# A search among crystals that contain nitrogen for a given band gap

This search covers 10 crystals that contain nitrogen. We seek a band gap of 0.573 eV within 0.060 eV. Each candidate is calculated in turn with WC in FLEUR. Before these calculations, all structures had been relaxed with PBEsol.

The known mean atomic masses of the candidates are as follows.

| candidate | mean atomic mass (u) |
|---|---|
| HfVN2 (P4/mmm) | 64 |
| HfTiSiN (R3m) | 67 |
| TiMoN2 (R3m) | 43 |
| Sc6GaInN8 (C2/m) | 35 |
| NaSnN (P6_3mc) | 52 |
| YAlGaN3 (P3m1) | 38 |
| Zr2HfN4 (Imma) | 60 |
| VMo3N4 (P6_3/mmc) | 49 |
| ZrGeN2 (P-6m2) | 48 |
| B4PN3 (P-43m) | 15 |

In earlier results for crystals that contain nitrogen, a smaller band gap mostly comes with a higher mean atomic mass. Candidates are chosen with this in mind. A first calculation, for HfVN2, gives 0.000 eV. Since this is too low, a crystal with a lower mean atomic mass is taken next: NaSnN, with a mean atomic mass of 52 u, which gives 1.081 eV. By a straight line through the last two points, the target lies near a mean atomic mass of 58 u. We take Zr2HfN4, with 60 u, and obtain 0.554 eV. The tolerance is met. The search is complete after three runs.